The aim is to find, among 9 crystals of the CsCl type that contain nickel, one with a maximum zone-centre phonon frequency without LO shift of 200.8 cm⁻¹, within 4.0 cm⁻¹. Candidates are calculated one by one with r2SCAN in VASP 6.6.1.

The volume per atom of each candidate is known from previous calculations:

| candidate | volume per atom (Å³) |
|---|---|
| TiNi | 13.348 |
| NiPd | 12.968 |
| NiGe | 12.656 |
| AlNi | 11.729 |
| BeNi | 8.680 |
| ScNi | 15.652 |
| CoNi | 10.971 |
| MnNi | 12.422 |
| GaNi | 11.907 |

Trend from earlier results, limited to crystals of the CsCl type that contain nickel: larger volume per atom, mostly lower maximum zone-centre phonon frequency without LO shift. Candidates are picked accordingly.

First calculated: TiNi, at 211.7 cm⁻¹. Too high. The next choice is ScNi, whose volume per atom is larger at 15.652 Å³. It yields 202.4 cm⁻¹. This is the crystal sought, and the search ends.